Here we search 11 sodium-doped crystals for a change in volume per atom of 0.638 %, allowing 0.100 %. The calculations use PBEsol in the unnamed plane-wave code and treat one candidate at a time. Before starting, it helps to recall the distance to the site's neighbours of the candidates, known from earlier calculations:

```
candidate    crystal structure                      defect  mean distance to neighbours (Å)
Zr2Hf3Sn                  Pmm2  Na-doped, cell of 24 atoms                            3.143
CdS                zinc blende  Na-doped, cell of 32 atoms                            2.649
MgGeO3                     R-3  Na-doped, cell of 40 atoms                            2.234
SiN2                      Pa-3  Na-doped, cell of 48 atoms                            2.123
CuAgHgGeTe4                I-4  Na-doped, cell of 40 atoms                            2.981
MgIn2S4                 spinel  Na-doped, cell of 28 atoms                            2.600
MgSe                  wurtzite  Na-doped, cell of 36 atoms                            2.789
MgAl2O4                   Cmcm  Na-doped, cell of 42 atoms                            2.230
InAs               zinc blende  Na-doped, cell of 32 atoms                            2.746
Cu2ZnSnS4                  I-4  Na-doped, cell of 32 atoms                            2.563
SnPb5Te4S2                  Pm  Na-doped, cell of 24 atoms                            3.088
```

In earlier results for sodium-doped crystals, crystals whose distance to the site's neighbours is larger mostly have a change in volume per atom that is smaller. This gives us a reasonable order in which to try the candidates.

For Na-doped SiN2, the first crystal we calculate, the change in volume per atom is 2.603 %. We are above the target, and a crystal with a larger distance to the site's neighbours comes next: Na-doped InAs, at 2.746 Å. Its result is 0.644 %. The result lies within the tolerance, which makes this the crystal sought. No further candidates need to be checked.